Our question concerns Zr6GaSn (P-6m2): what biaxial strain in the (0001) plane brings its volume per atom to 20.933 Å³, give or take 0.040 Å³? To find out, we run PBE calculations in GPAW 26.7.0. The calculations in this exercise can only be run at the following settings: -3, -2, -1 and 0 %.

A first run at 0 % gives a value of 21.521 Å³. Our current result is too high, and we know that stretching a crystal usually gives it more volume. This tells us which side of the range to search, and the next run, with -1 %, gives 21.231 Å³.

The linear estimate based on the last two runs is about -2.0 %. Since -2 % is the nearest setting we have, we run there and find 20.938 Å³. This result is within the tolerance, which completes the search.

The runs discussed so far are summarised below, in the sequence in which they were performed.

| strain (%) | volume per atom (Å³) |
|---|---|
| 0 | 21.521 |
| -1 | 21.231 |
| -2 | 20.938 |